## Screening sheets that contain molybdenum for a chosen ionisation energy

The aim was to find, among 10 sheets that contain molybdenum, one whose ionisation energy is 5.590 eV to within 0.090 eV. I used optB88-vdW in CP2K and calculated one candidate at a time. Earlier calculations give the mean nearest-neighbour distance of all candidates, as listed below.

```
candidate          form  mean nearest-neighbour distance (Å)
WMoO4      single layer                               2.0290
MoO3           2 layers                               1.7750
WMoBr4O4   single layer                               2.0628
WMoTe4     single layer                               2.7856
MoTe2          3 layers                               2.7747
WMoS4      single layer                               2.4181
Mo2SeS3        2 layers                               2.4514
MoO2       single layer                               2.0470
WMoSe4     single layer                               2.5731
MoS2           3 layers                               2.4326
```

I relied on a trend seen in earlier results for sheets that contain molybdenum: where the mean nearest-neighbour distance is larger, the ionisation energy mostly falls.

For the first candidate, MoO3, the ionisation energy is 8.751 eV. The result lies above the target, so the next candidate was Mo2SeS3, with a larger mean nearest-neighbour distance of 2.4514 Å. Its result is 5.251 eV. A straight line through the last two results puts the target at a mean nearest-neighbour distance of about 2.3859 Å. Of the remaining candidates, WMoS4 comes closest (2.4181 Å), and it gives 6.087 eV. Too high, so I looked for a larger mean nearest-neighbour distance and took MoS2 (2.4326 Å). The result is 5.613 eV. So this is the crystal that the search was meant to find, reached after four runs.